The question considered is which of 11 crystals of two elements reaches a band gap of 0.9 eV, with a tolerance of 0.1 eV. The band gap is computed candidate by candidate, with LDA in FLEUR. The geometries used here were obtained from an earlier relaxation with HSE06. The candidates and their known mean atomic mass are as follows.

```json
[
  {"candidate": "CdTe (wurtzite)", "mean atomic mass (u)": 120.00},
  {"candidate": "SnS2 (Fd-3m)", "mean atomic mass (u)": 60.94},
  {"candidate": "ZrO2 (P4_2/nmc)", "mean atomic mass (u)": 41.07},
  {"candidate": "GeTe (R3m)", "mean atomic mass (u)": 100.11},
  {"candidate": "GaP (zinc blende)", "mean atomic mass (u)": 50.35},
  {"candidate": "AlN (wurtzite)", "mean atomic mass (u)": 20.49},
  {"candidate": "ZrO2 (I4_1/amd)", "mean atomic mass (u)": 41.07},
  {"candidate": "MgS (zinc blende)", "mean atomic mass (u)": 28.18},
  {"candidate": "Na3Sb (Fm-3m)", "mean atomic mass (u)": 47.68},
  {"candidate": "ZnS (wurtzite)", "mean atomic mass (u)": 48.72},
  {"candidate": "ZnTe (wurtzite)", "mean atomic mass (u)": 96.49}
]
```

For crystals of two elements, earlier results indicate that mean atomic mass and band gap mostly move in opposite directions. Candidates with a higher mean atomic mass are therefore expected to have a smaller band gap.

Calculated first, GeTe has a band gap of 0.5 eV. Since the result is below target, ZnTe is chosen for its lower mean atomic mass of 96.49 u. It gives 0.9 eV. This value lies within the tolerance, which identifies the crystal sought. The search stops after two runs.